## Strain along [100] under uniaxial stress and the minimum direct gap of NaMgBO3 (C2/c)

The task is to locate the strain along [100] under uniaxial stress for which the minimum direct gap of NaMgBO3 (C2/c) equals 3.68 eV, with a tolerance of 0.01 eV. All runs use PBEsol in SIESTA. Because the runs were restricted to -1, -0.5, 0, +0.5 and +1 %, intermediate settings are not considered here.

The first run, at -1 %, gives 3.72 eV. Because the opening run at the extreme end of the range already produced a value above the target, the search could move in one direction only. At 0 % the result was 3.68 eV. The result is close enough to the target value of 3.68 eV, so the search ends after two runs.